The aim here is to find the share of Ga replaced by Al at which the band gap of Ga2PbO4 (Ama2) reaches 3.43 eV, to within 0.02 eV. This was done with calculations using PBEsol in VASP. For this part of the report, the only settings that could be modelled were 0, 25, 50, 75 and 100 %.

The first run, at 25 %, gives 3.55 eV. This is too high, and one run does not show which way to go, so a second run was made at 75 %. It gives 3.79 eV.

A straight line through the last two runs reaches the target at about 0 %. The nearest available setting is 0 %, which gives 3.43 eV. This is within the tolerance, so the search ended here.